This search goes through 10 crystals that contain gallium to find one with a formation energy of -1.244 eV/atom within 0.040 eV/atom. Candidates are calculated one by one using LDA in SIESTA 5.4.2. For each candidate, the mean nearest-neighbour distance is known from previous calculations:

| candidate | mean nearest-neighbour distance (Å) |
|---|---|
| Ga4As3P (Amm2) | 2.4000 |
| GaInTe2 (P-6m2) | 2.6597 |
| GaS (R-3m) | 2.3298 |
| Ga2SeO2 (I4/mmm) | 2.1966 |
| Al5Ga2InTe3Se5 (Pm) | 2.5014 |
| Al4GaAs5 (Imm2) | 2.4439 |
| AlGaCu2Se4 (I-4) | 2.3991 |
| Sc4GaN5 (R3m) | 2.0351 |
| Ga2Tl2TeSe3 (P3m1) | 2.6165 |
| GaInAsP (Pmc2_1) | 2.4172 |

Among crystals that contain gallium, a larger mean nearest-neighbour distance mostly goes with a higher formation energy, according to earlier results. That helps us decide which candidate to try.

The search begins with Ga4As3P. Its formation energy is -0.344 eV/atom. Too high. We pick Sc4GaN5, whose mean nearest-neighbour distance is smaller at 2.0351 Å, and obtain -1.878 eV/atom. A straight line through the last two results puts the target at a mean nearest-neighbour distance of about 2.1859 Å. Among the remaining candidates, Ga2SeO2 comes nearest (2.1966 Å), and it gives -1.257 eV/atom. That matches the target within the tolerance, and the search ends with this crystal.